I went looking among 14 crystals of space group P3m1 that contain sulfur for one with a maximum zone-centre phonon frequency without LO shift of 329 cm⁻¹ (tolerance 5 cm⁻¹), running UPET 0.3.1 with PET-OMat-S on one candidate after another. Here are the candidates with their mean atomic mass, which I had beforehand:

```
candidate     mean atomic mass (u)
Hg6Te2SeS3                   136.2
Cd4Pb2Se3S3                   99.8
Zn6Se5S                       68.3
Zn2Be2Te2SeS                  64.4
GaCuSeS                       61.1
FeCu2Se2S                     62.2
Mg4Hg2SeS5                    61.5
ZnHg2SeS2                    101.6
Zn3Sn5SeS7                    68.3
ZnSnSeS                       73.8
Zn3CdSeS3                     60.5
MgCd2HgS4                     72.2
Mg3Zn2CdS6                    42.4
Hg2TeS                       140.2
```

For crystals of space group P3m1 that contain sulfur, previous results suggest that a higher mean atomic mass tends to mean a lower maximum zone-centre phonon frequency without LO shift, and I picked candidates accordingly.

First up was FeCu2Se2S, at 297 cm⁻¹.

As the last result was too low, the search moved to a lower mean atomic mass and took Mg3Zn2CdS6 (42.4 u), giving 386 cm⁻¹.

A straight line through the last two results puts the target at a mean atomic mass of about 55.1 u. Of the crystals left, Zn3CdSeS3 comes nearest (60.5 u), and it gave 324 cm⁻¹.

That makes this the crystal I was after, matching 329 cm⁻¹ closely enough.